**Finding the pressure at which LuYAl2O6 (P-3m1) reaches a wanted lattice parameter c**

This search targets a lattice parameter c of 11.324 Å (within 0.010 Å) for LuYAl2O6 (P-3m1), varying the pressure. All runs use PET-OMat-S+D3(BJ) in UPET. Runs can be performed at 0, 5, 10 and 20 GPa, but not at any intermediate setting.

Starting at 0 GPa, we obtain 11.408 Å.

Because pressure usually shortens the lattice parameters, a value that is too high points toward 10 GPa. That run gives 11.256 Å.

By a linear estimate the target lies near 5.5 GPa. The nearest setting we can use is 5 GPa, which gives 11.327 Å.

This is within the tolerance, so the search ends here after three runs.

All the runs described above appear in the following table, in the order in which they were made.

```
pressure (GPa)   c (Å)
0               11.408
10              11.256
5               11.327
```